Target: a film height of 3.56 Å for TaTe2 (single layer), within 0.01 Å. The setting varied is biaxial strain in its plane, and the film height is calculated with LDA using VASP 6.6.1. Only the following settings can be checked: 0, +1.5, +3 and +4.5 %.

Run 1 was made at 0 % and gave 3.64 Å. Too high at the extreme setting means every candidate left lies on one side of it. The next run uses +3 % and returns 3.56 Å. This lies within tolerance of the target of 3.56 Å, and the search ends after two runs.